The mean nearest-neighbour distance of AuSn4 (Ccce) as a function of biaxial strain in the (010) plane, and where it meets the target

For AuSn4 (Ccce), we look for the biaxial strain in the (010) plane that brings the mean nearest-neighbour distance to 2.874 Å, allowing a tolerance of 0.001 Å. Each run is a calculation with SCAN in VASP 6.6.1. We should keep in mind that runs can only be made at the following settings: -0.75, 0, +0.75 and +1.5 %.

The first run, at -0.75 %, gives 2.859 Å. The value so far is too low. Since stretching a crystal usually moves its atoms apart, the next setting should lie on the side this indicates, and so we take 0 %, which gives 2.865 Å. Since the change went the right way but not far enough, the next run is at +0.75 %. It gives 2.874 Å. With this the target of 2.874 Å is reached within the tolerance, and the search ends after three runs.